We go through 10 crystals that contain potassium one at a time, computing the effective electron mass with PBE in SIESTA, until one lands within 0.010 mₑ of 0.352 mₑ. The structures come from an earlier relaxation with r2SCAN, a different method from the one used here. For each candidate, the band gap is already known from earlier calculations. The table collects these values.

\begin{tabular}{lrr}
\hline
candidate & structure & band gap (eV) \\
\hline
KHf2BiO6 & P4/mmm & 2.2 \\
KLaHf2O6 & P4/mmm & 3.5 \\
CsKPtC2 & P2/m & 0.8 \\
CsKPtC2 & P2/c & 1.2 \\
KCa4AsO3 & P-6m2 & 1.4 \\
KLaHf2O6 & Amm2 & 3.5 \\
KHf2BiO6 & Amm2 & 3.5 \\
K2PtC2 & P-3m1 & 1.0 \\
KYHf2O6 & P4/mmm & 3.1 \\
K2SeBr6 & Fm-3m & 1.5 \\
\hline
\end{tabular}

Earlier results for crystals that contain potassium show that those with a larger band gap mostly have a larger effective electron mass. This guides the choice of candidates. KHf2BiO6 (P4/mmm) goes first, with an effective electron mass of 0.453 mₑ. Too high. We pick K2SeBr6 with a smaller band gap of 1.5 eV and obtain 0.342 mₑ. The result meets the target of 0.352 mₑ, so this crystal is the answer.